### Finding the pressure at which Ag (bcc) has the desired density

Calculations with EAM, run in LAMMPS, are used to find the pressure that gives Ag (bcc) a density of 11.332 g/cm³ within 0.040 g/cm³. Runs may be made at 0, 2.5, 5, 7.5 and 10 GPa. No other settings are possible.

The search begins at 0 GPa, with a result of 10.419 g/cm³.

The value obtained is too low. Physically, pressure raises the density. The search accordingly proceeds to 2.5 GPa, with a result of 10.665 g/cm³.

A straight line through the last two runs reaches the target at about 9.3 GPa. The nearest setting available is 10 GPa, which gives 11.305 g/cm³.

This value meets the tolerance, and no further runs are needed.